This entry records the search for a crystal, among 13 crystals that contain silver, with a bulk modulus of 33.70 GPa, within 4.00 GPa. The bulk modulus is calculated with PET-OMAD-S in UPET, one candidate at a time. Previous calculations give the following values of the formation energy for the candidates.

```
candidate,structure,formation energy (eV/atom)
Al4CuAg,P4/mmm,0.08
Ag6SiSb,Pmm2,0.09
AlCu2Ag,R3m,-0.09
AlAg6Sb,Pmm2,-0.02
AlAgS2,I-42d,-0.76
Al2Ag2Se3S,C2,-0.61
CuAgHgPbS4,I-4,-0.18
LiIn2AgTe4,I-4,-0.40
Ti2CuAg,P4/mmm,-0.02
AgIr3,P4/mmm,0.18
AgSe3,P4/mmm,0.12
LiAg,CsCl type,-0.18
Ag2Bi,R-3m,0.17
```

In earlier results for crystals that contain silver, those with a higher formation energy have, for the most part, a higher bulk modulus. The selection of candidates takes this into account.

For the first candidate, AlAg6Sb, the calculation yields 97.02 GPa. That is too high, so the next candidate has a lower formation energy: LiIn2AgTe4, at -0.40 eV/atom. It gives 32.97 GPa. The deviation from the target is within the tolerance, which identifies this crystal as the one sought.